Which of 15 films with (010) faces has an ionisation energy of 9.3 eV, within 0.1 eV? We calculate the ionisation energy for one candidate at a time with PBE0@PBE in GPAW. The crystal structures were relaxed with LDA before these calculations.

The following table gives the known band gap of the candidates. All values are from earlier calculations.

| candidate | crystal structure | film | band gap (eV) |
|---|---|---|---|
| ZnCd2Te2Se(010) | Imm2 | 4.3 Å | 3.1 |
| Ga3AlAs4(010) | Cm | 4.0 Å | 3.2 |
| MgZn2TeS2(010) | – | 12 Å, Te at the surface | 2.8 |
| Al3GaSbAs3(010) | Cm | 8.1 Å | 2.2 |
| MgZn2SeS2(010) | – | 12 Å, Se at the surface | 4.1 |
| Ta2O5(010) | Cmmm | 13.0 Å | 3.5 |
| YTaO4(010) | P2/c | 5.4 Å | 7.5 |
| ZnCd2Te2S(010) | Imm2 | 8.6 Å | 2.5 |
| Al3Sb2As(010) | Imm2 | 19.0 Å | 1.8 |
| Li2TaNbN4(010) | C2/m | 7.6 Å | 2.4 |
| SnSiO4(010) | Cmmm | 12.7 Å | 4.3 |
| MgZn2S3(010) | – | 12 Å, S at the surface | 4.6 |
| Si2GeN4(010) | P2_1/m | 7.4 Å | 3.1 |
| Ga2S3(010) | Cc | 9.5 Å | 3.8 |
| ZrO2(010) | P2_1/c | 5.2 Å | 4.3 |

Among films with (010) faces, a larger band gap mostly goes with a higher ionisation energy. Earlier results show this, and the search uses it.

The first candidate is MgZn2SeS2(010). Its ionisation energy comes out as 6.7 eV. This falls short. The next candidate, YTaO4(010), has a larger band gap of 7.5 eV. Its result is 9.3 eV. This is the crystal the search looked for.